### Search over pressure for a given minimum direct gap in Mg7ZnO8 (P2/m)

At which pressure does the minimum direct gap of Mg7ZnO8 (P2/m) reach 3.80 eV, within 0.01 eV? This is answered with PBE calculations in Quantum ESPRESSO. The accessible settings are limited to 0, 1.5, 3 and 4.5 GPa, and no intermediate values can be run.

Starting at 1.5 GPa, the result is 3.73 eV.
This is too low, and one run does not show which way to go, so a second run is made at 3 GPa. It gives 3.80 eV.
This meets the target of 3.80 eV within the tolerance, and no further runs are needed after two runs.